Finding the biaxial strain in the (100) plane that gives HfNb2VN4 (P2/m) the wanted mean nearest-neighbour distance

Which biaxial strain in the (100) plane gives HfNb2VN4 (P2/m) a mean nearest-neighbour distance of 2.154 Å, within 0.001 Å? Calculations with r2SCAN in VASP 6.6.1 will tell us. Our options for the calculation are -1.6, -0.8, 0, +0.8 and +1.6 %. Any answer has to be one of these.

The first run, at 0 %, gives 2.168 Å. We are too high at this point. The physics helps here: stretching a crystal usually moves its atoms apart. So we move to -0.8 %, and that gives 2.161 Å. A straight line through the last two runs hits the target at about -1.60 %. The nearest available setting is -1.6 %, and there we get 2.155 Å. Here the result is inside the tolerance, and the search is done after three runs.

To keep track, the table below lists every run in the order we made them.

| strain (%) | mean nearest-neighbour distance (Å) |
|---|---|
| 0 | 2.168 |
| -0.8 | 2.161 |
| -1.6 | 2.155 |